The question here is which of 9 crystals of space group Cmmm that contain chlorine has a band gap of 4.2 eV, within 0.2 eV. We calculate the band gap one candidate at a time, with PBE in CP2K.

Earlier calculations give the mean nearest-neighbour distance of all candidates, collected in the following table.

| candidate | mean nearest-neighbour distance (Å) |
|---|---|
| Cs4Br3Cl | 3.761 |
| K4Br3Cl | 3.427 |
| In4Br3Cl | 3.414 |
| TaBiN2Cl2 | 2.242 |
| NbBiN2Cl2 | 2.265 |
| Sr2Cl2O | 2.729 |
| CuBiCl4 | 2.627 |
| Tl4Br3Cl | 3.458 |
| BiSbN2Cl2 | 2.382 |

Earlier results for crystals of space group Cmmm that contain chlorine show that those with a larger mean nearest-neighbour distance mostly have a larger band gap. This guides which candidate to try next.

For NbBiN2Cl2, the first candidate, we get 0.0 eV. Too low, so we pick a candidate with a larger mean nearest-neighbour distance. Cs4Br3Cl has 3.761 Å and gives 4.2 eV. This crystal meets the target within the tolerance. The search took two runs in total.